Search over share of Si replaced by Ge for the target lattice parameter a of W2MoSi6 (C222)

The goal is the share of Si replaced by Ge that brings the lattice parameter a of W2MoSi6 (C222) to 4.6506 Å, with a tolerance of 0.0100 Å. The runs use PBE in GPAW 26.7.0. The available runs cover 0, 16.7, 50, 83.3 and 100 % and no other settings.

A first run at 100 % returns 4.8430 Å.

Because the first run already sits at an extreme setting and its value is too high, the search can only move in one direction. The next run takes 50 % and yields 4.7265 Å.

From a linear estimate on the last two points, the target lies at about 17 %. The run at the nearest setting, 16.7 %, gives 4.6520 Å.

This value falls within the tolerance, and the search concludes.

The table below lists all runs described above in the order in which they were made.

| share replaced (%) | a (Å) |
|---|---|
| 100 | 4.8430 |
| 50 | 4.7265 |
| 16.7 | 4.6520 |